### The band gap across crystals of space group C2/c: looking for a given value

The goal is to find which of 14 crystals of space group C2/c has a band gap of 3.42 eV, within 0.20 eV. The band gap is calculated with PBE in Quantum ESPRESSO, one candidate at a time.

Earlier calculations provide the mean nearest-neighbour distance of all candidates. These values are listed below.

```
candidate  mean nearest-neighbour distance (Å)
MoP4                                    2.2547
MgP2O6                                  1.5849
LiAuO2                                  2.0027
MgZnO2                                  2.1335
ZrTa2C3                                 2.2474
Zn3P2O8                                 1.6375
LiAuSe2                                 2.5410
Na2PbO2                                 2.2242
LiAuS2                                  2.3986
Li2ZrO3                                 2.0820
TiSi2O6                                 1.6583
BaC2                                    1.8319
Cu2Te                                   2.5112
NaBiO2                                  2.2182
```

The choice of candidate follows earlier results. For crystals of space group C2/c, the band gap mostly falls as the mean nearest-neighbour distance rises.

The first crystal to be calculated is NaBiO2. It gives 1.19 eV.

This is too low. The next choice is BaC2, which has a smaller mean nearest-neighbour distance of 1.8319 Å. Its result is 2.17 eV.

Since the value is too low, the search moves to a smaller mean nearest-neighbour distance. The next candidate is MgP2O6, with 1.5849 Å. It gives 5.55 eV.

A straight line through the last two results puts the target at a mean nearest-neighbour distance of about 1.7406 Å. Of the remaining candidates, TiSi2O6 comes nearest, with 1.6583 Å. It gives 3.41 eV.

The result lies within the tolerance. This crystal is the answer, found after four runs.